Search for the biaxial strain in the (100) plane that gives CuInS2 (I-42d) a target maximum zone-centre phonon frequency without LO shift

At which biaxial strain in the (100) plane does CuInS2 (I-42d) have a maximum zone-centre phonon frequency without LO shift of 318.48 cm⁻¹? A deviation of up to 0.40 cm⁻¹ is accepted. The search uses PET-MAD-S 1.6 calculations run in UPET. Runs are possible only at the following settings: -3, -2, -1 and 0 %.

The search starts at 0 %. The result is 315.98 cm⁻¹. Run 1 used the outermost setting. The value was below the target. Settings past this end do not exist. The search therefore continues inward with -1 %. This run gives 318.69 cm⁻¹. This lies within the tolerance. The search ends after two runs.